## Search over pressure for a set change in volume per atom in ZnTe (zinc blende)

Target: a change in volume per atom of −3.532 % for ZnTe (zinc blende), within 0.100 %. The setting varied is pressure, and each run uses PBEsol in GPAW. Calculations are restricted to 0.5, 1, 1.5 and 2 GPa, with no values in between.

The first run, at 1.5 GPa, gives −2.706 %.
This lies above the target, and one point gives no direction. A second run at 2 GPa returns −3.526 %.
That is close enough to −3.532 %, and the search finishes here.